A strain normal to the plane of -0.439 %, within 0.050 %, was sought for Si4Ge2SnC3 (Imm2) by varying the biaxial strain in the (100) plane. All runs were performed with GFN1-xTB in tblite 0.8.0. Only the values -1, -0.5, +0.5 and +1 % can be sampled in the calculations.

A first run was made at -1 % and gave 0.526 %. Because a crystal that is stretched in a plane usually gets thinner across it, a value that is too high indicates on which side the next setting should lie. Accordingly, +0.5 % was tried, with a result of -0.236 %. According to a straight line through the two latest results, the target lies at about +0.90 %. At +1 %, the nearest possible setting, -0.430 % was obtained. As this falls within the tolerance, no further settings were examined.